The question was at which share of P replaced by As the volume per atom of MoP (WC type) would reach 15.89 Å³, within 0.09 Å³, and we answered it with rev-vdW-DF2 calculations in VASP. Only the settings 0, 33.3, 66.7, 83.3 and 100 % are admissible for the calculations.

To begin with we ran at 33.3 %, and the result was 15.05 Å³. Since the result was too low and one run said nothing about the direction, the next run went at 83.3 %. It came out at 15.92 Å³. This was close enough to 15.89 Å³, so no further runs were needed. For exactly 15.89 Å³, interpolating between the runs gave a setting of about 81.6 %.